Which strain along [010] under uniaxial stress brings the density of Sc4In3N7 (C2/m) to 6.042 g/cm³ within 0.005 g/cm³? Runs with PBE in the unnamed code answer this. We can only run the calculations at -2, -1, 0, +1 and +2 %.

Starting at 0 % yields 6.071 g/cm³. So far the result is too high. We know that stretching a crystal usually lowers its density. This points to +2 %, which gives 6.017 g/cm³. A straight line through the last two runs reaches the target near +1.1 %. The closest available setting is +1 %, which gives 6.045 g/cm³. That is close enough to 6.042 g/cm³. The search stops after three runs.